The aim was to identify the share of Fe replaced by Li at which Fe (bcc) has a maximum atomic spin moment of 2.379 μB, within 0.009 μB. To this end, PBE calculations were carried out with VASP 6.6.1. Runs can be performed only at the settings 0, 3.12, 6.25 and 12.5 %, and no intermediate values are accessible.

The search was started at 6.25 %, where 2.337 μB was found. The first result is below the target, so a second point at 12.5 % was calculated to find the direction of change. A value of 2.381 μB was obtained. This result agrees with the target within the tolerance, so that no further runs were required. Exactly 2.379 μB would be reached at approximately 12.22 %, as estimated by interpolation between the runs.